Search log for ScAgSe2 (P-3m1): which biaxial strain in the (0001) plane gives an effective electron mass of 0.614 mₑ, with a tolerance of 0.007 mₑ? Each point is a rev-vdW-DF2 calculation in CP2K. Available settings for the runs: -0.75, 0, +0.75 and +1.5 %, and no others.

Run 1, at 0 %, comes out at 0.514 mₑ.

The value lies below the target. Since one run cannot tell which direction helps, a second is made at +1.5 %, with 0.613 mₑ.

Done after two runs: +1.5 % gives 0.613 mₑ, close enough to 0.614 mₑ.